### Which strain along [110] under uniaxial stress gives the band gap we want for B2TeS2 (I4_1md)

We want the strain along [110] under uniaxial stress at which B2TeS2 (I4_1md) has a band gap of 1.58 eV, to within 0.01 eV. To find it we run PBE in Quantum ESPRESSO at several settings. Calculations can be done at -3.6, -2.4, -1.2 and 0 %, and at no other setting.

At 0 % the result is 1.78 eV. The first run sat at one end of the available range and came out too high, so only settings on one side remain. The next run uses -1.2 % and gives 1.74 eV. Right direction, too small a step. So we continue to -3.6 % and get 1.58 eV. That is close enough to 1.58 eV to count, so the search ends after three runs.